For CoNiAu2Sn4 (P2/m), we search for the biaxial strain in the (100) plane that gives a density of 10.28 g/cm³ within 0.02 g/cm³, calculating each setting with r2SCAN in VASP. Keep in mind that calculations are available only at 0, +1, +2 and +3 %, so the answer has to be one of these settings.

The first run, at 0 %, gives 10.54 g/cm³.

So far the result is too high. Recall that stretching a crystal usually lowers its density. Following that, we try +2 % next and obtain 10.27 g/cm³.

The answer is +2 %: the result there, 10.27 g/cm³, meets the target. In total, two runs were needed.

If we interpolate between the runs, we expect precisely 10.28 g/cm³ at about +1.93 %.